# Screening crystals of space group P3m1 that contain antimony for a given lattice parameter a

Using the unnamed code with PBEsol, we calculate the lattice parameter a of one candidate at a time until one of the 13 crystals of space group P3m1 that contain antimony comes within 0.0300 Å of 4.2279 Å.

We do know one thing in advance: the mean atomic mass of each candidate, listed below.

\begin{tabular}{lr}
\hline
candidate & mean atomic mass (u) \\
\hline
B3Sb2As & 58.5 \\
Ga2In4Sb5N & 101.8 \\
Ga3SbAsP & 72.8 \\
GaB2SbP2 & 45.8 \\
GaInSbP & 84.3 \\
AlSbAsN & 59.4 \\
Ga6SbAs4P & 72.6 \\
AlIn3Sb3N & 93.8 \\
Mn3Co2PtSb3 & 93.7 \\
AgSb & 114.8 \\
In2SbP & 95.6 \\
Y3Sc2InSb6 & 100.2 \\
Ga2BSbAs2 & 70.3 \\
\hline
\end{tabular}

We can use what is known about crystals of space group P3m1 that contain antimony. In earlier results, those with a higher mean atomic mass mostly had a larger lattice parameter a, and we choose the next candidate accordingly.

We start with Ga3SbAsP. Its lattice parameter a is 4.0571 Å. That is too low, so we turn to a crystal with a higher mean atomic mass: GaInSbP, with 84.3 u. It gives 4.1962 Å. The linear estimate gives a mean atomic mass of about 86.9 u. The nearest candidate left is Mn3Co2PtSb3, whose mean atomic mass is 93.7 u, and its result is 4.1344 Å. This is a reminder that mean atomic mass is only a guide. The result for Mn3Co2PtSb3 went the wrong way, and the search goes on. Since we are below the target, we move to a higher mean atomic mass. The candidate is Y3Sc2InSb6 (100.2 u), and it gives 4.2318 Å. So this crystal fits the target within the tolerance, and we stop here.